My aim was to find the share of Si replaced by Ge for which the mean nearest-neighbour distance of SiO2 (rutile) comes to 1.7653 Å with an accuracy of 0.0020 Å. I did this with LDA in VASP 6.6.1. I could only run the calculations at 0, 25, 50, 75 and 100 %.

At 25 %, where I began, the value came out as 1.7727 Å. The first result was too high. To see which direction would bring it down, I also calculated at 75 % and got 1.8195 Å. Since the value moved away from the target, I turned around and tried 0 %, which gave 1.7603 Å. So the search ended here. The settings 0 % and 25 % are next to each other, and their results bracket 1.7653 Å without either being close enough. I report 0 % as the closest, with 1.7603 Å. Drawing a straight line between the two results, I estimate that the target would be reached at about 10 %.

For reference, the table gives each of these runs in the sequence I ran them.

```
share replaced (%)  mean nearest-neighbour distance (Å)
25                                               1.7727
75                                               1.8195
0                                                1.7603
```